Using SevenNet with SevenNet-l3i5, we searched for the biaxial strain in the (001) plane that brought the mean nearest-neighbour distance of Hf2N (rutile) to 2.2519 Å, within a tolerance of 0.0009 Å. Only the settings 0, +1.2, +2.4 and +3.6 % were available for the calculations.

A first calculation was performed at 0 % and yielded 2.2363 Å.

Because stretching a crystal usually moves its atoms apart and the last result was too low, the search proceeded to +1.2 %. This run gave 2.2483 Å.

Since the last change was in the correct direction but too small, we continued to +2.4 % and obtained 2.2517 Å.

The target of 2.2519 Å was thus met within the tolerance, and no further runs were made.